Question: at which pressure does the lattice parameter c of NbAl4Mo (F222) reach 9.06 Å, within 0.01 Å? Answered with MACE-MPA-0 calculations in MACE. Runs are limited to 0, 5, 10 and 15 GPa.

Initial setting 15 GPa gives 9.02 Å. So far the result is too low. Because pressure usually shortens the lattice parameters, the search moves to 10 GPa. The result there is 9.08 Å. The target of 9.06 Å falls between the results of two adjacent settings, 10 GPa and 15 GPa. Both miss the tolerance, so the search stops without a match. The best available is 10 GPa at 9.08 Å. A linear estimate places the target at about 11.7 GPa.